This search looks for a crystal with an electron affinity of 3.772 eV, within 0.050 eV, among 12 films that contain magnesium. The electron affinity is calculated with PBE+D3(BJ) in GPAW, one candidate at a time. The crystal structures were relaxed beforehand with PBE.

The following table lists the band gap of each candidate. These values come from earlier calculations.

| candidate | crystal structure | film | band gap (eV) |
|---|---|---|---|
| MgZnSe2(11-20) | P3m1 | 4.1 Å | 3.1 |
| MgZn2SeS2(100) | I-4m2 | 6.0 Å | 2.2 |
| Mg2SeS(11-20) | P3m1 | 8.3 Å | 2.9 |
| MgH2(100) | rutile | 13.5 Å | 3.3 |
| Mg2TeS(10-10) | – | 7 Å, S at the surface | 1.5 |
| MgCd2Te3(11-20) | P3m1 | 9.3 Å | 1.7 |
| Mg2TeSe(10-10) | – | 7 Å, Se at the surface | 1.6 |
| Mg2PBr(11-20) | R3m | 16.9 Å | 0.9 |
| MgTe(10-10) | wurtzite | 16.0 Å | 2.4 |
| Mg2Sn2BiAs3(11-20) | – | 9 Å, Bi at the surface | 0.3 |
| MgSnAs2(11-20) | – | 9 Å, As at the surface | 0.6 |
| MgTe2(111) | Pa-3 | 12.3 Å | 0.7 |

Earlier results for films that contain magnesium show that those with a larger band gap mostly have a smaller electron affinity. This guides the choice of candidates.

Candidate one is MgSnAs2(11-20). It yields 4.522 eV. The value exceeds the target. A crystal with a larger band gap is chosen next: MgCd2Te3(11-20), at 1.7 eV. It gives 3.742 eV. The sought crystal has been found. No further candidates are checked.